### GaBSbAs (R3m): biaxial strain in the (0001) plane required for a target bulk modulus

The biaxial strain in the (0001) plane is sought at which GaBSbAs (R3m) has a bulk modulus of 71 GPa, within 1 GPa, using calculations with PBEsol in Quantum ESPRESSO. No settings other than 0, +0.8, +1.6 and +2.4 % were accessible to the calculations.

The first run, at 0 %, gives 83 GPa.

The first run, at the extreme end of the available settings, gives a value above the target, so only the settings on one side remain. The next is +0.8 %, which gives 78 GPa.

A linear estimate from the last two runs puts the target near +1.92 %. The closest setting available is +1.6 %, which gives 74 GPa.

A straight line through the last two runs reaches the target at about +2.20 %. The nearest available setting, +2.4 %, gives 69 GPa.

Neither +1.6 % nor +2.4 %, adjacent among the available settings, gives a result within the tolerance, although the target of 71 GPa lies between them. The better of the two is +2.4 %, with 69 GPa. A straight line through both results meets the target at roughly +2.08 %.

The runs described above are listed below in the order in which they were made.

| strain (%) | bulk modulus (GPa) |
|---|---|
| 0 | 83 |
| 0.8 | 78 |
| 1.6 | 74 |
| 2.4 | 69 |